Candidates: 10 crystals that contain selenium. Target maximum atomic spin moment: 2.91 μB, within 0.20 μB. Method: PBE+U in VASP 6.6.1, one candidate at a time. The volume per atom of every candidate is known from earlier calculations. It is listed below.

```json
[
  {"candidate": "Ba2CoSeO6", "structure": "I4/mmm", "volume per atom (Å³)": 13.09},
  {"candidate": "Cr2Se3O9", "structure": "P6_3/m", "volume per atom (Å³)": 15.16},
  {"candidate": "Cs2CoSe2O6", "structure": "C2/m", "volume per atom (Å³)": 18.39},
  {"candidate": "Gd4Se3N2", "structure": "Pnnm", "volume per atom (Å³)": 23.38},
  {"candidate": "Mn2SeO5", "structure": "C2/m", "volume per atom (Å³)": 15.33},
  {"candidate": "EuGa2Se4", "structure": "Cccm", "volume per atom (Å³)": 27.63},
  {"candidate": "Na2Co2SeO6", "structure": "C2/m", "volume per atom (Å³)": 11.74},
  {"candidate": "NbVSeO6", "structure": "Ima2", "volume per atom (Å³)": 14.45},
  {"candidate": "Na2FeSe2O8", "structure": "C2/c", "volume per atom (Å³)": 14.41},
  {"candidate": "BaGd2FeSe5", "structure": "I4/mcm", "volume per atom (Å³)": 25.65}
]
```

Among crystals that contain selenium, a larger volume per atom mostly goes with a larger maximum atomic spin moment. Earlier results show this. The choice of candidate follows it. The opening candidate, EuGa2Se4, yields 6.74 μB. That is too high. The next candidate has a smaller volume per atom: Cs2CoSe2O6, at 18.39 Å³. It gives 2.75 μB. This crystal fits the requirement. No further candidates are needed.